# Identification of a crystal with a given refractive index at 193 nm among crystals of space group I-42m

Among 11 crystals of space group I-42m, we seek a crystal whose refractive index at 193 nm equals 2.506 to within 0.030. Candidates are calculated one after the other with r2SCAN, using VASP 6.6.1. The following table lists the candidates together with their band gap, taken from earlier calculations.

```
candidate   band gap (eV)
ZnCu2GeS4            0.79
Zr3HfO8              4.69
Cu2ZnSnSe4           0.00
GaInAu2S4            0.00
CdCu2SiTe4           0.74
GaInCu2S4            0.61
GaCd2AgO4            0.00
CdCu2SnSe4           0.00
GaInAg2S4            0.86
Mg2InAgS4            2.22
Li2GaInS4            2.56
```

For crystals of space group I-42m, previous calculations indicate that the refractive index at 193 nm is mostly higher where the band gap is larger. The candidates are selected on this basis. For Mg2InAgS4, the first candidate, the calculation gives 2.639. Too high a result calls for a smaller band gap. The candidate GaInAg2S4, at 0.86 eV, gives 2.524. The crystal thus meets the target of 2.506, and no further candidate is examined.